Finding the biaxial strain in the (001) plane that gives Y3Sc4N7 (Cm) a chosen density

We want to find the biaxial strain in the (001) plane at which Y3Sc4N7 (Cm) has a density of 5.090 g/cm³, give or take 0.010 g/cm³. To find it, we run r2SCAN calculations in VASP 6.6.1. The available settings are limited to -3, -2, -1 and 0 %.

Starting at -2 %, the result is 5.176 g/cm³. Our current value is too high, and stretching a crystal usually lowers its density. The search therefore moves to -1 %, which gives 5.097 g/cm³. The result is close enough to the target, so we are done after two runs.